# Finding the strain along [111] under uniaxial stress that gives AlAs (zinc blende) a chosen band gap

In this example we want to find the strain along [111] under uniaxial stress at which the band gap of AlAs (zinc blende) comes to 1.228 eV, within 0.010 eV. We answer this with calculations using PBE in Quantum ESPRESSO 7.5. Only -3, -2, -1 and 0 % are available as settings for the runs, and any answer must be chosen from among them.

The first run is made at 0 % and gives a value of 1.495 eV. Since the first run sat at the edge of the available settings and its value was too high, all remaining candidates lie on one side. Of these, −1 % comes next, and it gives 1.418 eV. The last two runs define a straight line that crosses the target at around −3.5 %. At −3 %, the closest setting to that, the result is 1.234 eV. This is close enough to 1.228 eV to count as a match, so no further runs are needed. In total we made three runs.

For reference, here are all of these runs again, in the order they were made.

```
strain (%),band gap (eV)
0,1.495
-1,1.418
-3,1.234
```